The task is to find, among 11 crystals that contain sulfur, a crystal with a minimum direct gap of 0.45 eV, to within 0.08 eV, calculating one candidate at a time with MS2 in GPAW 26.7.0. Before any of this, the structures had been relaxed with a different method, HSE06.

Here is the mean atomic mass for each candidate, known before we start:

| candidate | mean atomic mass (u) |
|---|---|
| ZnS (wurtzite) | 48.72 |
| BaS2 (Immm) | 67.15 |
| Al3CuP2S2 (P-4m2) | 33.82 |
| CdCu2SiSe2S2 (Fmm2) | 61.21 |
| GaBiSO6 (P312) | 45.20 |
| Al2CuAsS2 (I-4m2) | 42.76 |
| CaS2 (Immm) | 34.73 |
| TiCu2HgS4 (I-42m) | 62.97 |
| CdAg2GeSe2S2 (Fmm2) | 77.86 |
| Cu2ZnSnS4 (I-4) | 54.93 |
| Ag2HgGeSe2S2 (Fmm2) | 88.88 |

Among earlier results for crystals that contain sulfur, those with a higher mean atomic mass mostly have a smaller minimum direct gap, so that is what guides the choice here. Beginning with CaS2, we get a minimum direct gap of 2.30 eV. We're above the target, so we pick BaS2, whose mean atomic mass of 67.15 u is higher. That gives 1.96 eV. The value lies above the target. A crystal with a higher mean atomic mass should help, so Ag2HgGeSe2S2 (88.88 u) is next, giving 0.18 eV. Since that is too low, CdAg2GeSe2S2, with a lower mean atomic mass of 77.86 u, is next. Result: 0.44 eV. So this is the crystal we were looking for.